Our task is to find a crystal. It should have a density of states near the Fermi level of 0.561 states/eV per atom, within 0.020 states/eV per atom. The candidates are 8 films that contain rhenium, and we calculate them one by one with r2SCAN in VASP 6.6.1. Here is a table of the mean nearest-neighbour distance for all candidates. The values come from earlier calculations.

\begin{tabular}{lrrr}
\hline
candidate & crystal structure & film & mean nearest-neighbour distance (Å) \\
\hline
ReTe2(001) & Pa-3 & 6.5 Å & 2.694 \\
AlRe2B2(110) & Cmmm & 11.7 Å & 2.092 \\
ReW3(010) & Immm & 8.9 Å & 2.667 \\
RuRe3(100) & Imm2 & 4.1 Å & 2.500 \\
MgReN2(11-20) & P6\_3/mmc & 4.3 Å & 1.893 \\
ReMoTe2S2(110) & Imm2 & 15.0 Å & 2.477 \\
HfReSi(10-10) & P-62m & 6.0 Å & 2.546 \\
ReW2(001) & Fmmm & 19.9 Å & 2.683 \\
\hline
\end{tabular}

For films that contain rhenium, a larger mean nearest-neighbour distance mostly goes with a higher density of states near the Fermi level. Earlier results show this. It helps us pick the next candidate. We start with ReW3(010). The calculation gives 0.868 states/eV per atom. The target is lower than this. We move to a crystal with a smaller mean nearest-neighbour distance. That is AlRe2B2(110), at 2.092 Å. The result is 0.444 states/eV per atom. The target is higher than this. We move to a crystal with a larger mean nearest-neighbour distance. That is ReMoTe2S2(110), at 2.477 Å. The result is 0.310 states/eV per atom. The result for ReMoTe2S2(110) is a surprise. It lies further from the target, although the mean nearest-neighbour distance suggested otherwise. The mean nearest-neighbour distance is not the only factor. The search continues. With the result below the target, I go to a larger mean nearest-neighbour distance and calculate HfReSi(10-10) (2.546 Å). It gives 0.579 states/eV per atom. This crystal fits. The search is over.